## Cu3N (Pm-3m): adjusting biaxial strain in the plane normal to [001] to reach a required pressure

The task is to find the biaxial strain in the plane normal to [001] at which Cu3N (Pm-3m) has a pressure of -1.4 GPa, to within 0.2 GPa. Calculations with LDA, run in the unnamed plane-wave code, are used for this. Only the settings +0.6, +1.2, +1.8 and +3 % can be computed.

At +3 %, the starting point, the result is -5.9 GPa. The current value is too low, and stretching a crystal lowers the pressure in it. Accordingly, +1.2 % is chosen next. It gives -2.6 GPa. A linear estimate gives about +0.55 %. The next run uses the nearest available setting, +0.6 %, and yields -1.4 GPa. The target is reached at +0.6 %, with -1.4 GPa, after three runs in total.